The aim is to find the biaxial strain in the (0001) plane at which W2Mo2Se7S (P3m1) has a density of 8.355 g/cm³ to within 0.010 g/cm³, using GFN1-xTB in tblite. The settings open to us are limited to -1.5, -1, -0.5 and 0 %.

A first calculation at -1.5 % yields 8.534 g/cm³. At this stage the value is too high. Given that stretching a crystal usually lowers its density, the next setting is -0.5 %, at 8.387 g/cm³. Since the last step did not go far enough, we went on to 0 %. It gives 8.315 g/cm³. No available setting hits 8.355 g/cm³ closely enough. It sits between the values for the neighbouring settings -0.5 % and 0 %, with -0.5 % the closer at 8.387 g/cm³. A linear estimate between the two reaches the target at about -0.28 %.